Which of 13 crystals that contain mercury has a bulk modulus of 64.22 GPa, within 1.00 GPa? To answer this, the candidates are calculated one at a time with LDA in CP2K.

The following table collects known values. It lists the mean nearest-neighbour distance of each candidate, as found in earlier calculations.

```
candidate   structure  mean nearest-neighbour distance (Å)
Cd3HgSe4        P-43m                               2.6178
CdHgSeS          Pmm2                               2.5478
Hg4TeS3         P-43m                               2.5735
Cd3HgTe4        P-43m                               2.7945
HgSe2            Pa-3                               2.5153
Hg3NF3          Pm-3m                               2.3697
HgZnTe2          P3m1                               2.6656
Zn5HgS6          P3m1                               2.3133
Zn2Hg2SeS3       P3m1                               2.3844
Cd3HgS4         P-43m                               2.5132
Hg3SeS2          P3m1                               2.5401
Hg4TeSe3         Pmm2                               2.6554
Hg4SeS3         P-43m                               2.5424
```

Among crystals that contain mercury, the mean nearest-neighbour distance and the bulk modulus mostly move in opposite directions. So a larger mean nearest-neighbour distance points to a lower bulk modulus. This guides the next choice.

1. Hg4SeS3 is the first candidate. Its bulk modulus is 62.93 GPa.
2. This lies below the target. A crystal with a smaller mean nearest-neighbour distance is tried next: Hg3SeS2, at 2.5401 Å. The result is 62.00 GPa.
3. The value for Hg3SeS2 does not follow the rule of thumb. It moved away from the target. Other factors besides the mean nearest-neighbour distance matter. The search continues. As the value falls short of the target, the next candidate is chosen with a smaller mean nearest-neighbour distance. This is HgSe2 (2.5153 Å), which yields 59.71 GPa.
4. The result for HgSe2 moved away from the target. This goes against the rule of thumb. So the mean nearest-neighbour distance is not all that counts. The search goes on. Since the value falls short of the target, the next candidate should have a smaller mean nearest-neighbour distance. The choice falls on Cd3HgS4 (2.5132 Å), which gives 64.53 GPa.

So this crystal meets the target of 64.22 GPa. The search stops.